## A target transverse speed of sound for ZnSe (wurtzite): search over the share of Zn replaced by Hg

The transverse speed of sound of ZnSe (wurtzite) is to be brought to 1.836 km/s, within 0.060 km/s. The required share of Zn replaced by Hg is found by runs with r2SCAN, done in the unnamed plane-wave code. Only the settings 0, 25, 50, 75 and 100 % are available for runs.

The starting point is 50 %. There, 1.688 km/s is found.

The value is too low. Which way to go cannot be told from one run. A second run at 100 % gives 1.300 km/s.

By a linear estimate, about 31 % is needed. This is rounded to 25 %. There, 1.972 km/s is obtained.

No setting meets the tolerance. The target of 1.836 km/s lies between the results of 25 % and 50 %, which are neighbours among the available settings. Neither result is close enough. The nearest is obtained with 25 %, at 1.972 km/s. A straight line between the two results reaches the target at about 37 %.